Task: find the pressure that brings the band gap of MgZnBrN (R3m) to 1.25 eV (tolerance 0.01 eV). Method: LDA, program: CP2K. The set of settings for which results can be obtained is limited to 0, 0.5, 1 and 1.5 GPa.

At 0 GPa, the first run yields 1.18 eV. The first run used a setting at one end of the range, and its value was too low. Only settings on one side remain, so the next run uses 1 GPa. It gives 1.24 eV. This meets the target 1.25 eV within the tolerance. The search ends, having taken two runs.